Here we search among 10 crystals of three elements for a Debye temperature of 142.0 K. A result within 10.0 K counts as a match. We calculate the candidates one after another with PET-OMat-S in UPET 0.3.1. For each candidate, the mean atomic mass is already available. The table below lists it.

| candidate | structure | mean atomic mass (u) |
|---|---|---|
| B3P2N | P3m1 | 18.1 |
| SrGaSi | Pmna | 61.8 |
| Hg4TeSe3 | P-43m | 145.9 |
| K2NiAs2 | Cmcm | 57.3 |
| LuMnRh2 | Heusler | 108.9 |
| Sc5In2N7 | I-4m2 | 39.5 |
| Al3CoCu | P3m1 | 40.7 |
| PtGeO2 | R-3m | 74.9 |
| AlMoN2 | P3m1 | 37.7 |
| NiPtRh2 | P3m1 | 114.9 |

Earlier results for crystals of three elements show that those with a higher mean atomic mass mostly have a lower Debye temperature. We can use this to guide our choice among the candidates.

We begin the search with NiPtRh2. The result is 340.9 K.

To bring the value down, a crystal with a higher mean atomic mass is needed. Hg4TeSe3, with a mean atomic mass of 145.9 u, gives 148.3 K.

This falls within the tolerance, so the search is complete after two runs, and this crystal is our answer.